The biaxial strain in the (001) plane at which the minimum direct gap of SnF4 (I4/mmm) attains 4.29 eV, within 0.01 eV, was located by means of r2SCAN+D3(BJ) calculations in VASP 6.6.1. Runs are available at -1.6, -0.8, 0, +0.8 and +1.6 % and at no other settings.

The first calculation, at +1.6 %, gave 4.20 eV. An extreme setting was used for the first run, and its value fell short of the target. The remaining candidates therefore all lay to one side of it. Moving to 0 % gave 4.26 eV. A linear estimate based on the last two runs places the target near -0.80 %. We therefore calculated at -0.8 %, the closest available setting, and obtained 4.29 eV. The result is within the tolerance, and no further runs were needed. In total the search took three runs.